This section determines, by PBE calculations in VASP, the thickness of a film with (11-20) faces for which the surface energy of AlGaPN (P3m1) is 0.631 J/m², within 0.020 J/m². The admissible settings for a run are limited to 5.3, 7.1, 8.9 and 10.6 Å.

A first calculation at 7.1 Å gives a value of 0.366 J/m².

The value lies below the target. To establish the direction, a second run is made at 5.3 Å, with the result 0.622 J/m².

As this is within the tolerance of the target value, no further runs were made. The search required two runs.